Here we search for the share of Se replaced by S at which the lattice parameter a of PbSe2 (I4/mcm) equals 6.4924 Å to within 0.0200 Å, using r2SCAN in the unnamed plane-wave code. The workflow supports runs at 0, 25, 50, 75 and 100 % and at no other settings.

The first run, at 25 %, gives 6.4010 Å. This is below the target, and one point is not enough to show which way to move. A second run at 75 % gives 6.2393 Å. The direction was wrong. A run on the other side at 0 % gives 6.4785 Å. With that, the result is within the tolerance and the search is done.